The aim is to find, among 8 crystals that contain magnesium, one with a Grüneisen parameter of 0.7 (tolerance 0.1). Candidates are calculated one by one using PBEsol in VASP. Earlier calculations give the following values of shear modulus for the candidates:

```
candidate   structure  shear modulus (GPa)
MgS            P6_3mc                 18.1
MgGeN2           R-3m                152.9
Mg2HfB6          R-3m                155.8
MgO          P4_2/mnm                 37.1
MgNi3C          Pm-3m                 64.3
Na2MgZnAs2      P-4m2                 23.4
MgSnAs2         I-42d                 21.5
Mg2Ge            Pnma                 25.0
```

The choice was guided by earlier results for crystals that contain magnesium: where the shear modulus is higher, the Grüneisen parameter is mostly larger as well.

The first candidate is MgGeN2, with a Grüneisen parameter of 1.7.

With the result too high, the next choice is MgO, which has a lower shear modulus (37.1 GPa). The calculation gives 0.7.

The search ends with this crystal, whose result is within the tolerance.